The aim is to find the strain along [100] under uniaxial stress for which YGa2InO6 (Cm) has a mean nearest-neighbour distance of 1.9427 Å, to within 0.0006 Å. Calculations with PET-OMAD-S, carried out in UPET, serve this purpose. Calculations can be performed only at the following settings: -2.4, -1.2, 0, +1.2 and +2.4 %.

The first run, at 0 %, gives 1.9466 Å.

The result so far is too high. The relation that stretching a crystal usually moves its atoms apart determines the side on which the search continues, and the calculation at -2.4 % yields 1.9423 Å.

The result is therefore close enough to the target of 1.9427 Å, and the search ends after two runs.

The exact target of 1.9427 Å would, according to interpolation between the runs, be attained at about -2.18 %.